Among 12 crystals that contain sulfur, the aim is one with a transverse speed of sound of 1.956 km/s, within 0.030 km/s. Candidates are calculated one after another with PET-OMAD-S in UPET 0.3.1.

Each candidate's mean atomic mass is known beforehand and listed here.

```
candidate    structure  mean atomic mass (u)
Ca3PbS4          Pm-3m                  57.0
Mg2CdSeS2       Cmc2_1                  50.7
LuScS3            Pnma                  63.2
MgZnCdS3          P3m1                  49.7
GeSn2Se2S         P3m1                  83.3
ZnCuS2           P-4m2                  48.3
Na8Se3S          Pm-3m                  37.7
Mg2HgSe2S       Cmc2_1                  73.2
Mg4Zn2Te3S3         Cm                  58.9
Hg2TeS            P3m1                 140.2
Sn2Pb2Se3S      I4/mmm                 115.1
GaAg2BSe3S          P1                  70.7
```

In earlier results for crystals that contain sulfur, the transverse speed of sound was mostly lower where the mean atomic mass was higher. I took this as the guide for the search.

The search begins with Mg2HgSe2S, whose transverse speed of sound is 1.644 km/s. Below the target. Ca3PbS4 has a lower mean atomic mass, 57.0 u, and gives 2.927 km/s. A linear estimate through the last two results puts the mean atomic mass at about 69.3 u. The nearest remaining crystal, GaAg2BSe3S at 70.7 u, gives 1.937 km/s. GaAg2BSe3S meets the target with 1.937 km/s, after three runs.